The share of S replaced by Te needed for a chosen mean nearest-neighbour distance in PbS (rock salt)

Target: a mean nearest-neighbour distance of 3.184 Å for PbS (rock salt), with a tolerance of 0.010 Å. We vary the share of S replaced by Te and calculate each case with rev-vdW-DF2 in CP2K 2026.2. The available runs are at 0, 25, 50, 75 and 100 % only.

Starting from 0 %, we obtain 3.027 Å. The first run used a setting at the end of the range. Its result was too low. Only settings on one side remain. The next run uses 25 %. It gives 3.109 Å.

The linear estimate from the last two runs is about 48 %. The nearest setting we can use is 50 %: 3.179 Å. That is within the tolerance, so the search stops here.